Target: a mean nearest-neighbour distance of 2.0698 Å ± 0.0010 Å for V3B2 (P4/mbm). Runs with PET-MAD-S 1.6 in UPET vary the shear strain between [001] and [100] until the target is met. Runs are possible only at 0, +1.5, +3 and +4.5 %.

We start at +4.5 % and get 2.0673 Å. The first run uses the setting at one end of the range and gives a value that is too low. Only settings on one side remain, so +1.5 % comes next. It gives 2.0790 Å.

The target falls between the values at +1.5 % and +4.5 %. A run at +3 %, which lies between them, gives 2.0732 Å. +3 % and +4.5 % sit next to each other in the list of settings. Their results enclose 2.0698 Å, but each misses it by more than the tolerance. The search stops here with +4.5 % as the closest, at 2.0673 Å. A straight line between the two points crosses the target near +3.9 %.